**Setting the volume per atom of ScGaCu2O4 (P-3m1) by adjustment of biaxial strain in the (0001) plane**

For ScGaCu2O4 (P-3m1), the biaxial strain in the (0001) plane is varied until the calculated volume per atom equals 12.3 Å³ within 0.1 Å³. All runs use r2SCAN in the unnamed plane-wave code. Calculations are available only at the following settings: -3, -1.5, 0, +1.5 and +3 %.

The search begins at 0 %, which gives 11.8 Å³.

At this stage the result is too low. It is known that stretching a crystal usually gives it more volume. The search therefore moves to +3 %, where the value is 12.3 Å³. This meets the tolerance, and the search is complete after two runs.